This search goes through 11 crystals of space group P-4m2 that contain arsenic one at a time, calculating the Grüneisen parameter with PET-OMAD-S in UPET 0.3.1, until one reaches 1.360 within 0.040.

From earlier work, the bulk modulus of each candidate is as follows.

```
candidate,bulk modulus (GPa)
GaAl3As4,66.42
Al4AsP3,78.87
In4AsP3,62.33
Li2ZnCdAs2,53.53
Ga3InAs4,60.43
Na2MgZnAs2,36.26
GaInAs2,57.86
Ga4AsP3,74.35
GaIn3As4,53.55
Li2MgZnAs2,52.71
Ga3AlAs4,64.39
```

Among crystals of space group P-4m2 that contain arsenic, a higher bulk modulus has mostly gone with a smaller Grüneisen parameter in earlier results. The search uses this as a guide. The calculation for Ga3AlAs4, the first candidate, gives 0.668. As the result is below the target, the next candidate should have a lower bulk modulus. Na2MgZnAs2, at 36.26 GPa, comes out at 1.483. As the result is above the target, the next candidate should have a higher bulk modulus. Li2MgZnAs2, at 52.71 GPa, comes out at 1.383. That matches the target of 1.360. Search closed after three runs.